**Selection of a crystal by Debye temperature among crystals of two elements**

Target: a Debye temperature of 376.6 K, within 7.0 K. Candidates: 11 crystals of two elements. Method: PBE+D3(BJ) in VASP, one candidate per run.

Values of mean nearest-neighbour distance for each candidate, from earlier calculations, are listed below.

| candidate | mean nearest-neighbour distance (Å) |
|---|---|
| ZnO (zinc blende) | 1.990 |
| Sc2Te3 (R-3m) | 2.859 |
| La3Sn (Cu3Au type) | 3.509 |
| ZrTe2 (Pa-3) | 2.903 |
| PdPb2 (I4/mmm) | 2.964 |
| Sb2Te3 (R-3m) | 3.035 |
| SnS2 (Fd-3m) | 2.580 |
| SrH2 (fluorite) | 2.515 |
| InP (wurtzite) | 2.550 |
| InP (zinc blende) | 2.552 |
| TeSe11 (C2) | 2.464 |

Earlier results for crystals of two elements show that those with a larger mean nearest-neighbour distance mostly have a lower Debye temperature. This guides the choice of candidates. For Sc2Te3, the first candidate, the calculated Debye temperature is 218.2 K. Too low. Moving to a smaller mean nearest-neighbour distance, the next run is ZnO (mean nearest-neighbour distance 1.990 Å), with a result of 380.6 K. This is the required crystal. The search is complete after two runs.